For Al2Ga3InN6 (Cm), the biaxial strain in the (001) plane is sought at which the density comes to 5.28 g/cm³, within 0.02 g/cm³. Each run is a calculation with PET-OMat-S in UPET. The set of settings at which calculations were possible is limited to -3, -1.5, 0, +1.5 and +3 %.

The search begins at −1.5 %, where the value obtained is 5.43 g/cm³. At this stage the result is too high. It is known that stretching a crystal usually lowers its density, and the search therefore moves to 0 %. This setting gives 5.32 g/cm³. The change was in the right direction but insufficient. Continuing in the same direction, a calculation at +3 % gives 5.13 g/cm³. Since the results at 0 % and +3 % bracket the target, a run is made at +1.5 %, which lies between them. The value obtained is 5.22 g/cm³. No setting satisfies the requirement. The target, 5.28 g/cm³, falls between the results obtained with the neighbouring settings 0 % and +1.5 %, and neither is within the tolerance. Setting 0 % comes nearest, with 5.32 g/cm³. Interpolating linearly between the two gives approximately +0.6 %.